We search among 13 crystals that contain lithium for one with an entropy at 298 K of 37.4 J/(K·mol of atoms). A difference of 0.7 J/(K·mol of atoms) is allowed. Each candidate is calculated in turn with PBEsol in Quantum ESPRESSO 7.5. Earlier calculations give the mean nearest-neighbour distance of each candidate. The table below lists them.

\begin{tabular}{lr}
\hline
candidate & mean nearest-neighbour distance (Å) \\
\hline
LiCoO2 (R-3m) & 1.9519 \\
LiGa (Fd-3m) & 2.6616 \\
RbLiSe (P4/nmm) & 2.8972 \\
NaLiS (P4/nmm) & 2.5630 \\
LiPd2Si (Heusler) & 2.5450 \\
LiGa2Rh (Heusler) & 2.5896 \\
LiAg2Ge (Heusler) & 2.7284 \\
LiAg (CsCl type) & 2.6930 \\
Li2ZnCdAs2 (P-4m2) & 2.6051 \\
Li2MgTl (Heusler) & 2.8840 \\
LiAlSi (half-Heusler) & 2.5525 \\
NaLiS (half-Heusler) & 2.6650 \\
Li4Al4Si3Ge (P-43m) & 2.5534 \\
\hline
\end{tabular}

Earlier results for crystals that contain lithium show a pattern. Those with a larger mean nearest-neighbour distance mostly have a higher entropy at 298 K. We use this to choose the next candidate.

We begin with Li4Al4Si3Ge and obtain 21.3 J/(K·mol of atoms). The result is too low. A crystal with a larger mean nearest-neighbour distance should help. We choose RbLiSe, at 2.8972 Å, and get 37.8 J/(K·mol of atoms). This is the crystal we want. It took two runs to find it.